# The volume per atom of HfTiB4 (P6/mmm) as a function of strain along [0001] under uniaxial stress

The goal is a volume per atom of 9.532 Å³ for HfTiB4 (P6/mmm), within 0.020 Å³. We vary the strain along [0001] under uniaxial stress and calculate with LAK in VASP 6.6.1. Calculations are available only at 0, +1.2, +2.4 and +3.6 %.

A first run at +1.2 % yields 9.425 Å³. So far the value is too low. The next setting is +2.4 %, chosen because stretching a crystal usually gives it more volume. It gives 9.503 Å³. The last step went the right way but not far enough. The next run, at +3.6 %, gives 9.583 Å³. Between the neighbouring settings +2.4 % and +3.6 %, the result passes through the target of 9.532 Å³. Neither setting is within the tolerance. The nearest result is 9.503 Å³ at +2.4 %. By linear interpolation, the target would be reached at about +2.8 %.